Take Nb5CN4 (R-3m). Which pressure gives it a lattice parameter c of 38.1783 Å, to within 0.0200 Å? We'll find out by running PET-OMAD-S in UPET 0.3.1. The choices are 0, 3, 6 and 9 GPa. Those are the only settings we can run.

The first run is at 6 GPa, and it gives 37.9007 Å. The last value was too low. We know pressure usually shortens the lattice parameters. That tells us the side to search. 0 GPa is next, and it gives 38.1661 Å. This one is within the tolerance. So we are finished. It took two runs.